Bulk modulus of crystals that contain gallium: search for a target value

Among 9 crystals that contain gallium, one with a bulk modulus of 215.3 GPa, to within 6.0 GPa, is sought. Each candidate is calculated in turn with PBEsol in VASP. Below is the volume per atom of each candidate, taken from earlier calculations.

| candidate | volume per atom (Å³) |
|---|---|
| Sc2AlGaN4 (P4/mmm) | 10.2 |
| AlGaInN3 (Cm) | 12.3 |
| Al2GaInSe6 (P1) | 25.6 |
| Ga3Sb2As (Imm2) | 26.5 |
| Ga4AsP3 (Pm) | 20.7 |
| TaGaC2 (P6_3mc) | 13.2 |
| Ga2CoIr (P4/mmm) | 12.8 |
| Ga2In3As2P3 (R3m) | 24.3 |
| Sc3Zn2GaO8 (R-3m) | 11.5 |

Among crystals that contain gallium, a larger volume per atom has mostly gone with a lower bulk modulus in earlier results. The search uses this to pick the next candidate.

The search starts with Sc3Zn2GaO8, which gives 165.2 GPa.

Since the value is below the target, Sc2AlGaN4 is chosen for its smaller volume per atom of 10.2 Å³. Its result is 217.4 GPa.

This crystal satisfies the target, and no further candidates are needed.